**Finding the pressure that gives CsI (CsCl type) the wanted volume per atom**

I want to find the pressure at which CsI (CsCl type) has a volume per atom of 39.86 Å³, to within 0.60 Å³. The runs use PET-OMat-S in UPET 0.3.1. For reference, the settings that can be run are 0, 1.5, 3 and 4.5 GPa. Values in between cannot be computed directly.

The first run, at 0 GPa, gives 51.08 Å³. The value so far is too high. Since pressure lowers the volume per atom, the next run moves to 3 GPa, which gives 42.19 Å³. That moved toward the target without reaching it. Going further, to 4.5 GPa, gives 39.84 Å³. The result is within the tolerance, so no further runs are needed. The search took three runs in total. To reach exactly 39.86 Å³, the interpolation between runs suggests about 4.49 GPa.